Suppose we need a crystal with a formation energy of -1.55 eV/atom, within 0.10 eV/atom, and we have 10 crystals that contain tantalum to choose from. The formation energy is calculated with MACE-MPA-0 in MACE, one candidate at a time.

For each candidate we also know the mean nearest-neighbour distance from previous calculations. These values are collected in the following table.

| candidate | mean nearest-neighbour distance (Å) |
|---|---|
| HfTaNbN3 (I4mm) | 2.1953 |
| TaSi2SnC2 (Imm2) | 2.0540 |
| ScTaSi2O8 (I-4m2) | 1.7180 |
| TaAgRu2 (Heusler) | 2.7317 |
| CaTaO3 (cubic perovskite) | 2.1767 |
| ScTaSi2O8 (I-4) | 1.7395 |
| Ta2Nb3VN6 (P3) | 2.0606 |
| HfTa3Al2C2 (P3m1) | 2.3618 |
| Ta3Nb3In2 (Pmm2) | 2.7069 |
| Ta3Mo5 (Pmmm) | 2.7603 |

To choose among the candidates, we rely on earlier results for crystals that contain tantalum. In those, a larger mean nearest-neighbour distance has mostly been accompanied by a higher formation energy.

Our first choice is TaSi2SnC2. Its formation energy turns out to be 0.26 eV/atom. This is too high, so we next try a crystal with a smaller mean nearest-neighbour distance: ScTaSi2O8 (I-4m2), whose mean nearest-neighbour distance is 1.7180 Å. It gives -3.10 eV/atom. The result is too low. Following our rule, we turn to ScTaSi2O8 (I-4), which has a larger mean nearest-neighbour distance of 1.7395 Å, and obtain -3.03 eV/atom. This is where the search finishes, and it finishes without finding the crystal we wanted. From what we have learned so far, and following the rule behind the search, its mean nearest-neighbour distance ought to fall between 1.7395 Å and 2.0540 Å. None of the remaining candidates has a mean nearest-neighbour distance in that interval, so no further runs are needed. For reference, the best result came from ScTaSi2O8 (I-4), at -3.03 eV/atom.